At which biaxial strain in the (010) plane does the band gap of SnPb2Te2Se (Imm2) reach 0.253 eV, within 0.009 eV? Calculations with WC in GPAW 26.7.0 answer this. Before the calculations, each structure was relaxed with r2SCAN. Runs are possible only at -0.8, 0, +0.8 and +1.6 %.

The search begins at +1.6 %, with a result of 0.309 eV. With the first run at a limit of the range and its value too high, the remaining choices all lie on one side. The run at +0.8 % yields 0.271 eV. Moving further in the same direction, a run at 0 % yields 0.227 eV. Closest to the target of 0.253 eV is +0.8 %, at 0.271 eV, but it still lies outside the tolerance, as does the other neighbouring setting. The two settings, 0 % and +0.8 %, bracket the target. A straight line between their results meets it at about +0.47 %.